Target change in volume per atom for W3MoO12 (Cm) and the pressure that gets there

This search looks for the pressure giving W3MoO12 (Cm) a change in volume per atom of -2.7 %, with a tolerance of 0.2 %. Each run is an r2SCAN calculation in VASP. Runs can only be done at 2.5, 5, 7.5 and 10 GPa. Nothing in between is available.

A first calculation at 10 GPa comes out at -5.1 %. As the opening run used the end-most setting and the result was too low, the search can only go one way from here. 5 GPa gave -2.8 %. Inside the tolerance, so no further runs are needed. Two runs in all.